For GaP (R-3m), the biaxial strain in the (11-20) plane is sought at which the density equals 4.09 g/cm³ to within 0.01 g/cm³. The runs use r2SCAN+D4 in the unnamed plane-wave code. Calculations can be done at -1, 0, +1 and +2 % and at no other setting.

Starting at 0 %, the result is 4.16 g/cm³. It is known that stretching a crystal usually lowers its density. With the current value too high, the search continues at +2 %, which yields 4.03 g/cm³.

A linear estimate from the last two runs puts the target at about +1.1 %. The nearest available setting, +1 %, gives 4.09 g/cm³. This agrees with 4.09 g/cm³ to within the tolerance, and the search is complete.